The strain along [100] under uniaxial stress at which Sb4Se3SI4 (Pm) has the wanted uniaxial stress

The question is which strain along [100] under uniaxial stress gives Sb4Se3SI4 (Pm) a uniaxial stress of -0.6 GPa, to within 0.1 GPa. I answered it with PBE+D3(BJ) calculations in VASP 6.6.1. Runs are only available at -2, -1, +1 and +2 %.

A first run at +1 % gives 0.3 GPa. So far the result is too high. Because more stretching needs more tensile stress, the setting moves to -1 %, which gives -0.3 GPa. A linear estimate from the last two runs points to about -2.0 %, so I ran the nearest setting, -2 %: -0.6 GPa. That is close enough, so the search stops after three runs.

For reference, here are all the runs in the order they were made.

```
strain (%)  uniaxial stress (GPa)
1                             0.3
-1                           -0.3
-2                           -0.6
```